Using GLLB-SC in GPAW, the minimum direct gap of GaInS3 (C2/m) is calculated at several values of the biaxial strain in the (001) plane until it comes to 2.107 eV, within 0.010 eV. Structural relaxation was done first, with r2SCAN, and the calculations here were run on the resulting structures. Only the following settings can be run: -0.5, 0, +0.5 and +1 %.

The first run, at 0 %, gives 2.038 eV. The result lies below the target. To find the direction, a second point is calculated at -0.5 %. It gives 2.107 eV. With this, the target 2.107 eV is met within the tolerance. The search is complete.